### Matching a target ionisation energy within films with (010) faces that contain selenium

Using PBEsol in VASP 6.6.1, we calculate the ionisation energy of 12 films with (010) faces that contain selenium one by one until one comes within 0.060 eV of 4.693 eV. The table below lists the mean nearest-neighbour distance for each candidate, as found in earlier calculations.

```
candidate         crystal structure                     film  mean nearest-neighbour distance (Å)
Ru2Te3Se(010)                     –  13 Å, Se at the surface                               2.5534
Cd5HgTe3Se3(010)                 Cm                   13.4 Å                               2.6547
MgCdSe2(010)                 Pmn2_1                    8.5 Å                               2.5636
Bi3SbTe5Se(010)                  Cm                    4.3 Å                               2.7774
Cd2Pb3Se5(010)                 C2/m                    6.0 Å                               2.7564
HgPb3Te3Se(010)                Amm2                   12.1 Å                               2.8454
Zn5SeS4(010)                     Cm                    5.7 Å                               2.2813
Cd2SeS(010)                  Pmc2_1                   14.6 Å                               2.5432
CsGaSe3(010)                 P2_1/c                   12.8 Å                               2.6290
Pb3TeSe2(010)                P2_1/m                    6.6 Å                               2.8144
Pb4Te2SeS(010)                 C2/m                    8.8 Å                               2.8581
MgCd3Se2S2(010)                  Cm                    4.2 Å                               2.4530
```

Among films with (010) faces that contain selenium, a larger mean nearest-neighbour distance has mostly gone together with a lower ionisation energy in earlier results, which helps guide the choice here.

1. Starting with HgPb3Te3Se(010), we get 4.767 eV.
2. That is too high, so we pick a crystal with a larger mean nearest-neighbour distance next: Pb4Te2SeS(010), whose mean nearest-neighbour distance is 2.8581 Å. It gives 4.732 eV.

The result falls inside the tolerance, so this crystal is the one we were after.